## Tuning the mean nearest-neighbour distance of Pb3SeS2 (P-3m1) by strain along [0001] under uniaxial stress

At which strain along [0001] under uniaxial stress does the mean nearest-neighbour distance of Pb3SeS2 (P-3m1) come to 3.0307 Å, within 0.0004 Å? We answer this with PBE calculations in CP2K. Calculations are available only at -0.75, 0, +0.75 and +1.5 %.

We begin at -0.75 %, which gives 3.0227 Å. It is known that stretching a crystal usually moves its atoms apart. As the result was too low, the search moved to +0.75 % and obtained 3.0280 Å. From the last two runs, a linear estimate puts the target at about +1.51 %. The closest available setting is +1.5 %, which gives 3.0308 Å. This value falls within the tolerance, and no further runs are needed.

The following table summarizes all runs in the order in which they were carried out.

```
strain (%)  mean nearest-neighbour distance (Å)
-0.75                                    3.0227
0.75                                     3.0280
1.5                                      3.0308
```